Target: a minimum direct gap of 5.22 eV, within 0.10 eV, among 10 crystals of three elements. Candidates are computed one by one using B1WC in VASP 6.6.1. The volume per atom of each candidate is known from earlier calculations and listed below.

| candidate | structure | volume per atom (Å³) |
|---|---|---|
| InCuSe2 | I-42d | 24.0 |
| ZrZnN2 | P3m1 | 12.0 |
| MgHgTe2 | P3m1 | 33.6 |
| AlAgO2 | R-3m | 10.8 |
| TiZnN2 | P3m1 | 10.4 |
| HfZnN2 | P3m1 | 11.8 |
| MgTiO3 | R-3 | 10.0 |
| AlAgSe2 | I-42d | 23.9 |
| MgHfN2 | R-3m | 11.0 |
| AlCuS2 | Pmn2_1 | 18.2 |

Earlier results show that, for crystals of three elements, the minimum direct gap is mostly smaller when the volume per atom is larger. This guides which candidate comes next. For HfZnN2, the first candidate, the result is 3.85 eV. Below the target, hence TiZnN2 next, whose volume per atom of 10.4 Å³ is smaller. Result: 2.51 eV. The result for TiZnN2 went against the expected trend, so factors besides the volume per atom matter. The search goes on. Since the value is too low, we pick MgTiO3 with its smaller volume per atom (10.0 Å³) and obtain 5.22 eV. The result is within tolerance, so this is the crystal sought, and the search ends after three runs.